We looked for a crystal with a volume per atom of 14.731 Å³, give or take 0.600 Å³, among 9 crystals of space group P4/nmm. Candidates were calculated one by one with PET-OMat-S in UPET 0.3.1. The table below gives the known mean atomic mass of each candidate.

```
candidate  mean atomic mass (u)
ScAlN2                     25.0
ScInN2                     46.9
MnZnSb2                    91.0
CaLiBi                     85.3
YFeSi                      57.6
ScGaN2                     35.7
EuPd2Sn2                  120.4
LuS2                       79.7
CsMnAs                     87.6
```

The choice is guided by earlier results for crystals of space group P4/nmm, where the volume per atom is mostly larger when the mean atomic mass is higher.

We start with ScAlN2, which gives 10.160 Å³.

That is too low, so next comes a crystal with a higher mean atomic mass: ScInN2, at 46.9 u. It gives 12.300 Å³.

The last two results, joined by a straight line, point to a mean atomic mass near 71.8 u. Of the remaining crystals, LuS2 fits best (79.7 u). Its result is 18.709 Å³.

From the last two results, a straight line suggests a mean atomic mass of roughly 59.3 u. We try YFeSi (57.6 u), the nearest remaining, and get 17.683 Å³.

We stopped here without finding a suitable crystal. Judging by the data collected and the rule that guided the choices, a mean atomic mass from 46.9 u to 57.6 u is what's needed. None of the candidates not yet computed sits in that window. The best we got was 12.300 Å³, for ScInN2.